**Selecting from crystals of space group Pmn2_1 that contain nitrogen by density**

Sought is the one among 16 crystals of space group Pmn2_1 that contain nitrogen whose density equals 6.6 g/cm³ within 0.4 g/cm³. Each candidate is calculated in turn with PET-MAD-S 1.6 using UPET.

The following table lists the known mean atomic mass of every candidate.

```
candidate  mean atomic mass (u)
Nb2VN3                     46.5
GaAlN2                     31.2
TaWCN                      97.7
GaBSbN                     54.1
AlBN2                      16.5
Ca6AsPN2                   37.4
In2SbN                     91.4
Li2AlAgN2                  29.5
Al2AsN                     35.7
GaBPN                      31.4
GaInN2                     53.1
ZrTiN                      51.0
Hf3MoN4                    85.9
RuWCN                      77.7
NbWCN                      75.7
HfWCN                      97.1
```

Earlier results for crystals of space group Pmn2_1 that contain nitrogen show that those with a higher mean atomic mass mostly also have a higher density. This guides the choice of candidates. A first calculation, for RuWCN, yields a density of 12.4 g/cm³. The next candidate, Ca6AsPN2, has a lower mean atomic mass (37.4 u), as the last result was too high. It gives 3.0 g/cm³. A straight line through the last two results puts the target at a mean atomic mass of about 52.8 u. Of the candidates left, GaInN2 comes nearest (53.1 u), and it gives 6.6 g/cm³. With this crystal found, the search is complete after three runs.